The thickness of a film with (100) faces is varied until the mean nearest-neighbour distance of La2CuO4 (I4/mmm) lies within 0.0010 Å of 2.1304 Å. The mean nearest-neighbour distance is obtained with PBEsol in VASP 6.6.1. Only the settings 4, 5.9, 7.9 and 9.9 Å are available for calculation.

Run 1 is at 9.9 Å and gives 2.1351 Å. At the starting setting, which lies at one end of the range, the value came out too high. All remaining candidates lie on one side of this setting. Of these, 5.9 Å was run next. Its result is 2.1300 Å. The deviation from 2.1304 Å is within the tolerance. In total, the search took two runs.